The question is which strain along [010] under uniaxial stress gives Zr2TiTa5Si4 (Cmm2) a volume per atom of 16.510 Å³, allowing a deviation of 0.010 Å³. I answer it with VASP, at the r2SCAN level. Calculations can be done at -3, -2, -1 and 0 % and at no other settings.

A first calculation at 0 % yields 16.675 Å³.

I next try -1 %, because the current value is too high and stretching a crystal usually gives it more volume. The run gives 16.593 Å³.

A linear estimate from the last two runs puts the target near -2.0 %. I run at -2 %, the closest available setting, and get 16.507 Å³.

This run settles the question. The setting -2 % gives 16.507 Å³.